The question: which of 10 crystals that contain caesium has a band gap of 10.39 eV, within 0.30 eV? We calculate the band gap with PBE0@PBE in GPAW, one candidate at a time. The crystal structures had been relaxed beforehand, using LDA.

Here are the candidates with their known mean atomic mass:

<table>
<tr><th>candidate</th><th>mean atomic mass (u)</th></tr>
<tr><td>Cs2LiYF6 (Fm-3m)</td><td>48</td></tr>
<tr><td>Cs2KYF6 (Fm-3m)</td><td>51</td></tr>
<tr><td>Cs2NaYF6 (Fm-3m)</td><td>49</td></tr>
<tr><td>CsPbBr3 (I4/mcm)</td><td>116</td></tr>
<tr><td>Cs2YAgF6 (Fm-3m)</td><td>58</td></tr>
<tr><td>Cs2SnPbI6 (Pmc2_1)</td><td>135</td></tr>
<tr><td>CsPbBr2F (P4/mmm)</td><td>104</td></tr>
<tr><td>Cs2RbTaO8 (I-42m)</td><td>55</td></tr>
<tr><td>Cs2RbYF6 (Fm-3m)</td><td>55</td></tr>
<tr><td>CsZnBAsPO8 (P1)</td><td>34</td></tr>
</table>

Earlier results for crystals that contain caesium show that those with a higher mean atomic mass mostly have a smaller band gap. We use this to guide the choice.

Starting with Cs2KYF6, we get 10.08 eV. That is too low, so next we take a crystal with a lower mean atomic mass: Cs2LiYF6, whose mean atomic mass is 48 u. It gives 10.95 eV. Above the target, so we choose Cs2NaYF6, whose mean atomic mass of 49 u is higher, and obtain 10.59 eV. This crystal meets the target, and we stop after three runs.